### Screening films that contain nickel by maximum atomic spin moment

The search covers 14 films that contain nickel, looking for a maximum atomic spin moment of 2.96 μB give or take 0.10 μB. Each candidate is calculated in turn, with PBE in SIESTA. Geometries come from an earlier relaxation with PBEsol. The density of states near the Fermi level of every candidate is already known from earlier calculations. The values are these.

```
candidate          crystal structure                    film  DOS within 0.2 eV of the Fermi level (states/eV per atom)
Ni6PdPt(110)                       –  8 Å, Pt at the surface                                                       1.70
Mn2ZnNi(110)                  P4/mmm                   8.2 Å                                                       0.60
Co2Ni2Pt(11-20)                  R3m                   6.4 Å                                                       1.37
ScMnNi2P2(010)                Pmc2_1                   6.9 Å                                                       0.63
Mn2NiAuSb2(11-20)                R3m                   6.4 Å                                                       0.50
Ni6AuPd(110)                       –  8 Å, Au at the surface                                                       1.62
Fe5Ni2(100)                     C2/m                   8.2 Å                                                       1.02
Co2NiPd(110)                    Pmmm                   8.3 Å                                                       1.19
Co2NiCu(100)                  I4/mmm                   3.4 Å                                                       1.13
Mn2Fe3Ni5B10(010)                  –  7 Å, Mn at the surface                                                       0.54
CoNiPdPt(110)                   P4mm                   3.8 Å                                                       1.53
CoNiB(010)                      Ima2                   7.4 Å                                                       0.96
MnCrNiPd(110)                      –  8 Å, Cr at the surface                                                       1.07
FeNi(11-20)                     R-3m                   3.7 Å                                                       1.20
```

For films that contain nickel, earlier results link a higher density of states near the Fermi level with a smaller maximum atomic spin moment in most cases. That trend steers the choice of candidate.

1. The search starts with Mn2NiAuSb2(11-20), whose maximum atomic spin moment comes out at 4.23 μB.
2. Since the value is too high, CoNiB(010) is chosen for its higher density of states near the Fermi level of 0.96 states/eV per atom. Its result is 1.39 μB.
3. A straight line through the last two results puts the target at a density of states near the Fermi level of about 0.71 states/eV per atom. Of those left, ScMnNi2P2(010) comes nearest (0.63 states/eV per atom) and gives 2.88 μB.

This is the crystal in question, and the search ends.